We are looking among 9 crystals of space group P3m1 for one with an effective hole mass of 4.1 mₑ, give or take 0.1 mₑ. Candidates are calculated one by one with r2SCAN+rVV10 in VASP 6.6.1.

We already have the band gap of every candidate from earlier calculations. The table sums it up.

```
candidate   band gap (eV)
ZnPbS2              0.953
SnPBr               0.854
MgZrGe2O5           1.279
ScGe2BiTe5          0.701
W2MoS6              0.926
HfPtS4              1.046
W2MoTe6             0.936
Ge3Te2Se            0.566
In8TeSe6S           0.678
```

The choice is guided by earlier results for crystals of space group P3m1, where a larger band gap usually came with a larger effective hole mass.

For the first candidate, W2MoTe6, the effective hole mass is 1.3 mₑ. The result is below target, so a larger band gap is called for. MgZrGe2O5 has 1.279 eV and comes out at 4.1 mₑ. This crystal fits the requirement, which wraps up the search after two runs.